The question was which pressure gave ZnO (wurtzite) a shear modulus of 27 GPa, within 1 GPa. It was answered with calculations using PET-OMAD-S in UPET. Only the settings 0, 4, 8 and 12 GPa were available for the runs.

A first calculation was made at 0 GPa. The result was 38 GPa. A value that was too high came from the first run, which had used the setting at the end of the range. The search therefore continued with 4 GPa on the only side left, and this run gave 35 GPa. A straight line through the last two runs reached the target at about 14.7 GPa. The nearest setting available was 12 GPa, which gave 27 GPa. This met the tolerance, and no further runs were needed. In total, three runs were made.